Tuning the strain normal to the plane of AlGaInP3 (P3m1) by biaxial strain in the (0001) plane

The target is a strain normal to the plane of 0.78 % for AlGaInP3 (P3m1), with an accepted deviation of 0.10 %. The required biaxial strain in the (0001) plane is found from a series of AM05 calculations in VASP. Runs are restricted to the settings -2, -1, +1 and +2 %.

Starting at -2 %, the first result is 1.06 %. The value obtained so far is too high. Since a crystal that is stretched in a plane usually gets thinner across it, the next run is made with -1 %, which gives 0.52 %. The search is closed without a setting that meets the tolerance. For -2 % and -1 %, neighbouring settings, the results enclose the target of 0.78 %, but both miss it by more than allowed. -1 % gives the closer result, 0.52 %. From a linear fit through the two results, about -1.5 % is estimated for the target.